This section asks which strain along [001] under uniaxial stress gives NaBr (rock salt) a minimum direct gap of 5.020 eV, within 0.005 eV. Each run is an r2SCAN+D3(BJ) calculation in GPAW. Runs can be carried out at -2, -1, 0, +1 and +2 % but not in between or beyond these settings.

We start at 0 %, which gives 5.084 eV.

The value is above the target. One run alone cannot tell us the direction, so we try +1 % next and obtain 5.053 eV.

From a linear estimate based on the last two runs, the target lies at about +2.1 %. Running at +2 %, the nearest available setting, yields 5.023 eV.

That is within the tolerance, so the search stops here.